## Search over biaxial strain in the (100) plane for a target band gap in Li2TaNbO6 (C2)

For Li2TaNbO6 (C2) we set out to find the biaxial strain in the (100) plane at which its band gap reaches 3.786 eV, within 0.005 eV, by calculation with PBEsol in VASP. The calculations could only be carried out at -1, -0.5, 0, +0.5 and +1 %, so the answer has to be read from these settings.

At 0 %, the first calculation returned 3.764 eV. The result lay too low. To learn which way to move, we ran a second calculation at +1 %, giving 3.802 eV.

A straight line through the last two runs reaches the target at about +0.58 %. The nearest available setting is +0.5 %, and the run there gave 3.784 eV. The result matches the target of 3.786 eV within the tolerance, and with three runs made the search was finished.